We search 13 crystals that contain vanadium for one with a density of 4.05 g/cm³ to within 0.30 g/cm³, running r2SCAN calculations in VASP one candidate at a time. For every candidate, the mean atomic mass is already known and listed here.

```
candidate	structure	mean atomic mass (u)
TiVSi4	P2_1/m	35.2
HfTa2V2C5	Immm	70.2
TaNbV2O8	C222	42.0
V2CdO6	C2/m	34.5
Ta2NbVN4	P3m1	70.2
ZrV2N3	P-3m1	39.2
TaNbVCN2	Amm2	60.8
TiTa2VC4	P4/mmm	63.6
VIrRuGe	P4mm	104.2
HfTiV2O8	Pm	38.0
Ta3V2C5	C2/m	70.5
VWCN	R3m	65.2
SrCaZrVO6	F-43m	36.6
```

Earlier results for crystals that contain vanadium show that those with a higher mean atomic mass mostly have a higher density. We use this to guide the choice.

The search begins with VWCN, which gives 11.04 g/cm³. That is too high, so the next candidate should have a lower mean atomic mass: V2CdO6, with 34.5 u. It gives 4.20 g/cm³. That meets the target of 4.05 g/cm³, and this crystal is the one we were after.